# Biaxial strain in the (111) plane and the volume per atom of Ir (fcc)

Sought here is the biaxial strain in the (111) plane at which Ir (fcc) attains a volume per atom of 14.492 Å³, within 0.010 Å³, as calculated with SevenNet-0 in SevenNet 0.13.0. At present, runs can be set up at -0.75, 0, +0.75 and +1.5 % only.

A first run at +1.5 % results in 14.744 Å³. It is known that stretching a crystal usually gives it more volume. As the current value is too high, the next setting is 0 %, and it gives 14.581 Å³.

According to a straight line through the last two runs, about −0.82 % should meet the target. The run at −0.75 %, the closest setting, gives 14.489 Å³. Since the result falls within the tolerance of the target, the search ends.